The question was at which biaxial strain in the (0001) plane the volume per atom of MgSiAsP (R3m) would reach 23.9 Å³, within 0.1 Å³, and we answered it with LAK calculations in VASP. Only the settings -3, -1.5, 0, +1.5 and +3 % are admissible for the calculations.

To begin with we ran at -1.5 %, and the result was 22.3 Å³. Since stretching a crystal usually gives it more volume, and our value was too low, we went to 0 % next. It came out at 22.8 Å³.

A straight line through the last two runs reached the target at about +3.3 %. The nearest setting available was +3 %, and it gave 23.9 Å³. That fell inside the tolerance, and we were done after three runs.